Selecting crystals that contain arsenic by their band gap: a worked example

The question is which of 13 crystals that contain arsenic reaches a band gap of 0.5 eV, to within 0.1 eV. Each candidate is calculated separately with HSE06@PBE, using GPAW. The crystal structures were relaxed beforehand with a different method, PBE.

Below, the candidates are listed together with their mean atomic mass, which is known beforehand.

```json
[
  {"candidate": "Na3AsS4", "structure": "P-42_1c", "mean atomic mass (u)": 34.0},
  {"candidate": "Al2SbAs", "structure": "P3m1", "mean atomic mass (u)": 62.7},
  {"candidate": "Al5In2As6P", "structure": "Cm", "mean atomic mass (u)": 60.4},
  {"candidate": "Al2AsP", "structure": "P2_1/m", "mean atomic mass (u)": 40.0},
  {"candidate": "Ga6AsP5", "structure": "Pmm2", "mean atomic mass (u)": 54.0},
  {"candidate": "Li2Zn2AsP", "structure": "R3m", "mean atomic mass (u)": 41.8},
  {"candidate": "Al4Sb3As", "structure": "Amm2", "mean atomic mass (u)": 68.5},
  {"candidate": "AlGa5As5P", "structure": "P3m1", "mean atomic mass (u)": 65.1},
  {"candidate": "Al3As2PO12", "structure": "C2", "mean atomic mass (u)": 25.2},
  {"candidate": "Al3BAs4", "structure": "Cm", "mean atomic mass (u)": 48.9},
  {"candidate": "Ca6AsPCl6", "structure": "P4/mmm", "mean atomic mass (u)": 39.9},
  {"candidate": "BaPbAsI", "structure": "Pmm2", "mean atomic mass (u)": 136.6},
  {"candidate": "Ca2Be4As3P", "structure": "Cm", "mean atomic mass (u)": 37.2}
]
```

The choice is guided by earlier results for crystals that contain arsenic. In these, the crystals with a higher mean atomic mass mostly have a smaller band gap.

Candidate 1 is Al2AsP, with a calculated band gap of 0.9 eV.

The result is above the target. The next choice is a crystal with a higher mean atomic mass: Al3BAs4, at 48.9 u. It gives 0.9 eV.

This is too high, so the next candidate should have a higher mean atomic mass. We take Al5In2As6P, whose mean atomic mass is 60.4 u. It gives 1.7 eV.

Here the rule of thumb fails. The result for Al5In2As6P moved away from the target, so the mean atomic mass is not the whole story. We keep searching. To lower the result, we choose a higher mean atomic mass. The candidate Al4Sb3As (68.5 u) gives 1.0 eV.

Too high. Following the rule of thumb, we pick BaPbAsI, with a higher mean atomic mass of 136.6 u. The result is 0.5 eV.

No further crystals need to be checked, because this result is within the tolerance. This crystal is the one that was looked for.